### How to set the thickness of a film with (010) faces so that Fe5CoNi2 (Cmm2) reaches a chosen net spin moment per atom

We want the thickness of a film with (010) faces at which Fe5CoNi2 (Cmm2) has a net spin moment per atom of 2.074 μB, give or take 0.002 μB. The runs below use PBEsol in VASP 6.6.1. Only the following settings are available for the runs: 3.8, 5.8, 7.7 and 9.6 Å.

I started at 9.6 Å, which gives 1.970 μB.
The first run already used the setting at the end of the range, and the value came out too low. That leaves only the settings on one side to try, so the next run was 7.7 Å. It gave 2.001 μB.
We moved toward the target but didn't reach it, so I continued to 5.8 Å, which gives 2.069 μB.
That step went the right way but not far enough, so the next run is further on, at 3.8 Å. It gives 2.075 μB.
That meets the target within the tolerance, and the search ends here.